You vary the strain along [0001] under uniaxial stress for SiC (P3m1) until its transverse strain comes to -0.175 % within 0.020 %. The calculations run in Quantum ESPRESSO with PBEsol. You can run the calculation only at -2, -1, +1 and +2 %.

At +1 %, the first calculation yields -0.091 %. The current value is too high. From physics we know that a crystal that is stretched in one direction usually shrinks across it, so +2 % is the sensible next choice. It yields -0.174 %. With this result the search is complete.